I looked for the strain along [1-100] under uniaxial stress at which the density of WMoSe2S2 (P-3m1) comes to 7.539 g/cm³, within 0.005 g/cm³, using PBE+D3(BJ) in VASP 6.6.1. The setup allows runs at -1, -0.5, 0, +0.5 and +1 % and at no other settings.

At 0 %, the first run gives 7.489 g/cm³. The value so far is too low. Since stretching a crystal usually lowers its density, the next run was −0.5 %, which gave 7.513 g/cm³. From a straight line through the last two points, the target falls at about −1.04 %. At −1 %, the nearest setting, the result is 7.538 g/cm³. This lies within the tolerance of the target, which ends the search.